Finding the share of In replaced by Al at which GaIn5Se6 (single layer) reaches a target lattice parameter b

The exercise asked at which share of In replaced by Al the lattice parameter b of GaIn5Se6 (single layer) reached 20.143 Å, within 0.050 Å. Calculations with r2SCAN in VASP 6.6.1 were used to answer it. Runs could be carried out only at 0, 40, 60, 80 and 100 %, so the search was restricted to these settings.

We began at 0 % and obtained 20.744 Å.
With the first run at the end of the available range and its result too high, every remaining candidate lay on one side. We took 40 % next and obtained 20.236 Å.
Since the last step had not gone far enough, we continued to 80 %, which gave 19.758 Å.
With the target between the values at 40 % and 80 %, the next setting was 60 %, in between. It gave 20.001 Å.
No setting met the target. The results for 40 % and 60 %, two neighbouring settings, bracketed 20.143 Å, but both lay outside the tolerance. The nearest was 40 % at 20.236 Å, and linear interpolation between them put the target at roughly 48 %.